Finding the pressure that gives Si2SnC (Pmm2) the right volume per atom

The aim here is to find the pressure at which the volume per atom of Si2SnC (Pmm2) reaches 16.128 Å³, within 0.060 Å³. Calculations with PBEsol in VASP provide the answer. Because runs can only be performed at 0, 1.5, 3 and 4.5 GPa, the question comes down to choosing among these settings.

Starting at 0 GPa, the calculation returns 16.956 Å³. So far the result is too high. Physics offers a guide here: pressure lowers the volume per atom. Following that hint, the next run uses 3 GPa and yields 16.150 Å³. This is within the tolerance of the target value, so no further runs are needed.